Using PBE+U in VASP, we calculate the formation energy of one candidate at a time, looking among 12 crystals of space group P6_3mc for one that gives -0.90 eV/atom within 0.07 eV/atom.

Earlier calculations give the volume per atom for every candidate, as shown in the following table.

```
candidate   volume per atom (Å³)
Na2Mn3RuO8                 11.85
K3Na3NiO4                  16.80
Ni3Cu2SbO8                 10.84
Li2NbNi3O8                 10.26
Pr4Eu3Ir3                  30.64
Fe6SiO8                    15.19
Eu3Au8Sn4                  23.73
Li2Mn3TeO8                 11.22
YCr3HgO8                   12.72
ZnCr3CdO8                  11.68
ScMn4O8                    11.40
K3Na3CoO4                  16.84
```

Earlier results for crystals of space group P6_3mc show that those with a larger volume per atom mostly have a higher formation energy. We can use this to guide our choice. To begin, we take Li2NbNi3O8, which gives -1.80 eV/atom. Too low. The next candidate should have a larger volume per atom, so we take K3Na3CoO4, at 16.84 Å³, and get -1.37 eV/atom. A linear estimate from the last two results suggests a volume per atom of about 24.03 Å³. Among the crystals still left, Eu3Au8Sn4 is nearest, at 23.73 Å³. Its result is -0.48 eV/atom. The search is now finished, and it has not found the crystal we were after. From the rule behind the search and the values computed so far, the volume per atom should fall between 16.84 Å³ and 23.73 Å³. Checking the remaining candidates shows that none of them is in this range. The nearest result came from Eu3Au8Sn4, at -0.48 eV/atom.